The question is which biaxial strain in the (0001) plane gives Al3As2P (P3m1) a minimum direct gap of 3.10 eV, with a tolerance of 0.02 eV. Runs with HSE06 in PySCF settle it. The crystal structures used here come from an earlier relaxation with PBEsol. The calculations cover only the settings -2.4, -1.2, 0, +1.2 and +2.4 %.

At 0 %, the starting point, the calculation yields 2.99 eV.

This value is too low, and one run does not tell us which way to go, so we add a second run at +2.4 %. It gives 2.50 eV.

Moving the wrong way on the last step, we switch to -2.4 %, on the other side, and find 3.17 eV.

The runs at -2.4 % and 0 % lie on either side of the target, so -1.2 %, between them, comes next. It returns 3.11 eV.

The result is close enough to the target of 3.10 eV, so no further run is needed.

The following table lists every run described above, in the order in which it was made.

| strain (%) | minimum direct gap (eV) |
|---|---|
| 0 | 2.99 |
| 2.4 | 2.50 |
| -2.4 | 3.17 |
| -1.2 | 3.11 |